Locating the pressure that yields a desired density for GeTeSe4 (Cmmm)

For GeTeSe4 (Cmmm), we vary the pressure until the density matches 5.589 g/cm³ to within 0.030 g/cm³, calculated with PBEsol in VASP. No setting other than 0, 1.5, 3 and 6 GPa can be sampled.

A first calculation at 0 GPa returns 5.425 g/cm³. The value obtained so far is too low. It is known that pressure raises the density, so the search moves to 3 GPa and obtains 5.707 g/cm³. A straight line through the last two runs reaches the target at about 1.7 GPa. The nearest available setting, 1.5 GPa, gives 5.569 g/cm³. After three runs, 1.5 GPa satisfies the target with a value of 5.569 g/cm³.